# Screening crystals that contain magnesium for a target minimum direct gap

We look among 14 crystals that contain magnesium for one with a minimum direct gap of 2.35 eV, within 0.08 eV. The minimum direct gap is calculated for one candidate at a time, with AM05 in SIESTA 5.4.2. Before these calculations, all structures had been relaxed with PBE.

The table lists the mean atomic mass of each candidate, which is already known.

<table>
<tr><th>candidate</th><th>mean atomic mass (u)</th></tr>
<tr><td>Mg5ZnO6 (C2/m)</td><td>24</td></tr>
<tr><td>Mg4CdSe5 (R3m)</td><td>60</td></tr>
<tr><td>MgZn3O4 (P3m1)</td><td>36</td></tr>
<tr><td>Mg4Zn3O7 (Imm2)</td><td>29</td></tr>
<tr><td>Mg2ZnCdO4 (P4mm)</td><td>36</td></tr>
<tr><td>Mg2ZnGeO4 (P4mm)</td><td>31</td></tr>
<tr><td>Mg2ZrTiO6 (P4/mmm)</td><td>28</td></tr>
<tr><td>Mg3ZnO4 (R3m)</td><td>25</td></tr>
<tr><td>MgPbSeS (Pmm2)</td><td>86</td></tr>
<tr><td>MgZn4O5 (Cm)</td><td>37</td></tr>
<tr><td>Mg5TeSe3S (Imm2)</td><td>52</td></tr>
<tr><td>MgZnCd2O4 (P3m1)</td><td>47</td></tr>
<tr><td>MgCdSn2O6 (R3)</td><td>47</td></tr>
<tr><td>MgZnO2 (C2/m)</td><td>30</td></tr>
</table>

Earlier results for crystals that contain magnesium show that a higher mean atomic mass mostly goes with a smaller minimum direct gap. This guides the choice.

1. For Mg2ZrTiO6, the first candidate, the minimum direct gap is 1.04 eV.
2. Since the value is too low, we try Mg5ZnO6. Its mean atomic mass of 24 u is lower. The result is 3.72 eV.
3. Linear estimate: a mean atomic mass of about 26 u. Nearest remaining candidate: Mg3ZnO4, at 25 u. Result: 2.42 eV.

It meets the target within the tolerance. The search ends after three runs.